## Looking through crystals of space group I-4 that contain oxygen for a given elastic constant C33

The task here is to find, among 11 crystals of space group I-4 that contain oxygen, a crystal whose elastic constant C33 is 258.82 GPa within 8.00 GPa. Each candidate is calculated in turn with MACE-MPA-0 in MACE 0.3.16.

Earlier calculations provide the formation energy of every candidate. These values are collected in the following table.

\begin{tabular}{lr}
\hline
candidate & formation energy (eV/atom) \\
\hline
Zr2HfNbO8 & -3.3028 \\
LaTaSi2O8 & -2.9977 \\
BPO4 & -2.4841 \\
Cd4SiSnO8 & -1.6389 \\
ScTa2AlO8 & -3.1477 \\
ScTaGe2O8 & -2.5239 \\
ScHf2TaO8 & -3.4828 \\
AgPbBO4 & -1.3104 \\
HfZn4SiO8 & -2.2045 \\
SiGeSn2O8 & -1.9408 \\
MgAg2SiO4 & -1.8844 \\
\hline
\end{tabular}

Among crystals of space group I-4 that contain oxygen, a higher formation energy mostly goes with a lower elastic constant C33, as earlier results show. This tells us which candidates to try first.

We begin with SiGeSn2O8, whose elastic constant C33 comes out at 196.81 GPa. Since the value is too low, we choose BPO4, which has a lower formation energy of −2.4841 eV/atom. The calculation yields 148.17 GPa. Here the rule of thumb fails, since BPO4 lies further from the target than before. Other factors besides the formation energy play a part, and the search continues. We are below the target, so a crystal with a lower formation energy comes next. For ScHf2TaO8, with −3.4828 eV/atom, the value is 286.17 GPa. A straight line through the last two results puts the target at a formation energy of about −3.2849 eV/atom. Of the candidates left, Zr2HfNbO8 comes nearest, at −3.3028 eV/atom, and it gives 322.50 GPa. With Zr2HfNbO8 the value moves away from the target, which shows that the formation energy is not the only factor. We carry on with the search. To bring the value down, the next candidate is ScTaGe2O8, with a higher formation energy, namely −2.5239 eV/atom. Its result is 259.32 GPa. This is close enough to the target of 258.82 GPa, so this is the crystal we set out to find.